This search determines the biaxial strain in the plane normal to [001] that gives ZrSe2 (CdI2 type) a shortest interatomic distance of 2.669 Å within 0.001 Å. Each run is a PBEsol calculation in the unnamed plane-wave code. No runs can be made at settings other than -3, -2.5, -2, -1.5, -1, -0.5, 0, +0.5, +1, +1.5, +2, +2.5 and +3 %.

At +2.5 %, the first calculation gives 2.672 Å.

So far the result is too high. It is known that stretching a crystal usually moves its atoms apart. This points to +2 % as the next setting, and it gives 2.668 Å. The run at +2 % gives 2.668 Å, which meets the target of 2.669 Å after two runs.